Finding the biaxial strain in the (001) plane that sets the density of Zr2Hf3O10 (I4/mmm)

This search determines the biaxial strain in the (001) plane that brings the density of Zr2Hf3O10 (I4/mmm) to 8.76 g/cm³ (tolerance 0.03 g/cm³). Each run is a MACE-MPA-0 calculation in MACE 0.3.16. Runs are available only at -1.5, 0, +1.5 and +3 %.

We begin at −1.5 % and obtain 8.97 g/cm³.

The last result is too high. Given that stretching a crystal usually lowers its density, the search continues with 0 %. The result there is 8.75 g/cm³.

The result matches the target of 8.76 g/cm³ within the tolerance, so the search stops after two runs.

Interpolation gives about −0.07 % as the setting for exactly 8.76 g/cm³.